At which strain along [110] under uniaxial stress does the density of KVCuN2 (P-4m2) reach 3.95 g/cm³, within 0.01 g/cm³? This is answered by calculations with SevenNet-0 in SevenNet 0.13.0. Calculations are available only at the following settings: -2, -1, 0, +1 and +2 %.

Starting at +1 %, the result is 3.93 g/cm³. The present result is too low, and stretching a crystal usually lowers its density. This points to -1 % as the next setting. There the value comes out at 3.98 g/cm³.

From the last two results a linear estimate of +0.2 % follows. The nearest available setting to this is 0 %, which gives 3.96 g/cm³. This value satisfies the tolerance, so the protocol stops at this point.